The search covers 11 films that contain oxygen, looking for one with an ionisation energy of 8.481 eV, within 0.100 eV. Each candidate is calculated separately with HSE06@PBE in GPAW 26.7.0. The structures themselves come from an earlier relaxation with LDA. Earlier calculations give the band gap of each candidate, as listed below.

```
candidate	crystal structure	film	band gap (eV)
HfSnO4(100)	Cmmm	6.7 Å	3.51
Zr2TeSO2(100)	P2_1	5.8 Å	2.03
Al2CO(11-20)	P-6m2	6.9 Å	3.37
In2O3(0001)	R-3c	7.2 Å	3.15
ZrSi3O8(010)	Cmmm	9.4 Å	4.53
MgZnO2(11-20)	R-3m	5.9 Å	2.84
GaPO4(110)	C222_1	14.5 Å	6.21
ZnCd2Sn3O9(0001)	–	15 Å, Zn at the surface	3.22
CaMoO4(001)	I4_1/a	13.8 Å	5.21
CsKO(110)	half-Heusler	11.7 Å	2.32
ZnSnO3(001)	C2/m	17.4 Å	3.14
```

A pattern from earlier results for films that contain oxygen helps here: those whose band gap is larger mostly have an ionisation energy that is higher.

The search starts with CsKO(110), whose ionisation energy turns out to be 3.340 eV.

The result lies below the target. We move to a crystal with a larger band gap, CaMoO4(001) (5.21 eV), and get 8.497 eV.

This crystal meets the target, and the search stops here.